Among 8 crystals of space group C2/m, one is sought whose band gap lies within 0.10 eV of 5.16 eV. Each candidate is calculated in turn with LDA in VASP 6.6.1.

The mean nearest-neighbour distance of each candidate is known from earlier calculations and is listed below.

\begin{tabular}{lr}
\hline
candidate & mean nearest-neighbour distance (Å) \\
\hline
WMoSi4 & 2.580 \\
AgBiO2 & 2.044 \\
Sb2S3 & 2.506 \\
Co3PdPt2O6 & 1.895 \\
MgP2O6 & 1.581 \\
Pb4Te2SeS & 3.022 \\
Li3Hg2SbO6 & 2.076 \\
Li3Zn2SbO6 & 2.038 \\
\hline
\end{tabular}

Earlier results for crystals of space group C2/m show that those with a larger mean nearest-neighbour distance mostly have a smaller band gap. This guides the choice of candidates.

1. The first candidate is Pb4Te2SeS, and its band gap comes out at 0.31 eV.
2. Below target. Next: MgP2O6, smaller mean nearest-neighbour distance (1.581 Å). Result: 5.10 eV.

This crystal meets the target of 5.16 eV, which concludes the search after two runs.